Using LDA in GPAW, we search for the share of Ge replaced by Se at which the maximum gap near the Fermi level of GeO2 (rutile) comes to 1.39 eV, allowing a deviation of 0.02 eV. The crystal structures used here come from an earlier relaxation with HSE06. We can run the calculation only at 0, 6.25, 12.5 and 25 %.

The first run, at 0 %, gives 1.73 eV. An extreme setting starts the search, and its result exceeds the target. This leaves candidates on one side only. Among them, 12.5 % comes next and gives 1.64 eV. The previous step moves toward the target but stops short of it. A run further on, at 25 %, returns 1.40 eV. With this value inside the tolerance, the search stops. It takes three runs in all.